## Ca3GeO (Imma): finding the pressure that gives the wanted density

The task: find the pressure at which Ca3GeO (Imma) has a density of 3.42 g/cm³, within 0.01 g/cm³. We use PBEsol in the unnamed plane-wave code for each run. Pick from 0, 0.3, 0.7 and 5 GPa. Those are the only settings we can run.

The first run, at 0 GPa, gives 3.40 g/cm³. With the value too low, we look to what we know: pressure raises the density. This points to 0.3 GPa, which gives 3.42 g/cm³. That is within the tolerance, so the search stops here.